**Matching a wanted substitution energy within a set of point defects in crystals that contain nitrogen**

Calculations with PBEsol in VASP 6.6.1 were made one candidate at a time to find which of 12 point defects in crystals that contain nitrogen had a substitution energy of 1.58 eV, with a tolerance of 0.20 eV.

Values of the change in volume per atom, known for each candidate from earlier work, are given in the table below.

```
candidate  crystal structure                      defect  change in volume (%)
TaNb4N5                P-6m2   S-doped, cell of 40 atoms                  2.12
B3PN2                   P3m1   C-doped, cell of 24 atoms                  0.09
Zr2InN              P6_3/mmc  Ge-doped, cell of 32 atoms                 -1.15
GaBN2                   P3m1  Pb-doped, cell of 48 atoms                  2.58
Si2N2O                Cmc2_1  Ge-doped, cell of 30 atoms                  1.20
Sr2BBrN2                R-3m   S-doped, cell of 24 atoms                 -1.41
YSc2N3                 P-3m1  Zr-doped, cell of 24 atoms                  0.12
TaCr3CN3                P3m1   B-doped, cell of 32 atoms                  0.57
HfTi2N3               I4/mmm   V-doped, cell of 30 atoms                 -2.19
GaAlN2                Pmc2_1  Hg-doped, cell of 32 atoms                  2.57
Sc3Al2N5                R-3m   S-doped, cell of 40 atoms                  2.77
TiMoN2                 P-6m2   W-doped, cell of 36 atoms                  0.42
```

Previous results had indicated that, among point defects in crystals that contain nitrogen, a larger change in volume per atom usually meant a higher substitution energy, and candidates were chosen with this in view. A first calculation, for S-doped Sr2BBrN2, gave a substitution energy of 2.15 eV. The result exceeded the target, and a candidate with a smaller change in volume per atom was chosen, V-doped HfTi2N3 at -2.19 %. This gave 1.60 eV. This crystal matched the target, and the search was complete after two runs.